At what biaxial strain in the (0001) plane does the in-plane stress of Ga3InSe4 (P3m1) come to -2.24 GPa, within 0.20 GPa? To find out, we ran PBE+D3(BJ) calculations in the unnamed code at several settings. Runs are only possible at the following settings: -2, -1, +1 and +2 %.

The first run, at -1 %, gives -1.06 GPa.

Our current value is too high. Physics points the way here: more stretching needs more tensile stress. Following that, we moved to -2 % and obtained -2.19 GPa. With that, the result sits within the tolerance of the target, and the search closes after two runs.